Strain along [010] under uniaxial stress needed for a given minimum direct gap in HfMoO5 (Pmn2_1)

The minimum direct gap of HfMoO5 (Pmn2_1) is to be brought to 0.741 eV, within 0.004 eV, by varying the strain along [010] under uniaxial stress. Each run is a PBE calculation in SIESTA. Only the settings -1.2, 0, +1.2 and +2.4 % are available for runs.

First run: +1.2 %, giving 0.702 eV. Since the value is too low and the direction is not yet known, the next run is at −1.2 %. It gives 0.743 eV. The result is close enough to 0.741 eV, and the search is complete after two runs. For exactly 0.741 eV, interpolation between runs gives about −1.08 %.